The task is to find, among 12 crystals that contain tungsten, a crystal with a formation energy of 0.479 eV/atom, to within 0.090 eV/atom, calculating one candidate at a time with PBEsol in VASP.

To guide the choice, this is the mean atomic mass of every candidate, already known:

| candidate | mean atomic mass (u) |
|---|---|
| AgW2 (CdI2 type) | 159 |
| WGeO4 (Cmmm) | 53 |
| Hf2TiWO8 (Cmm2) | 60 |
| Nb3W4 (C2/m) | 145 |
| TiW3C2N2 (P3m1) | 81 |
| WGe2SnO8 (P2/m) | 48 |
| ZnCdWO4 (Pmc2_1) | 61 |
| Zr2TiWSi4 (Pmm2) | 66 |
| TiW6 (C2/m) | 164 |
| Co2AgW (P4/mmm) | 102 |
| CuW2 (fluorite) | 144 |
| W3Mo (Cmmm) | 162 |

So, going by earlier results for crystals that contain tungsten, a higher mean atomic mass mostly means a higher formation energy, and that is how the candidate is chosen.

1. First up is TiW3C2N2, which gives -0.617 eV/atom.
2. Since that is too low, CuW2, with a higher mean atomic mass of 144 u, is next. Result: 1.117 eV/atom.
3. The value lies above the target. A crystal with a lower mean atomic mass should help, so Co2AgW (102 u) is next, giving 0.427 eV/atom.

This is the one we wanted, and the search ends after three runs.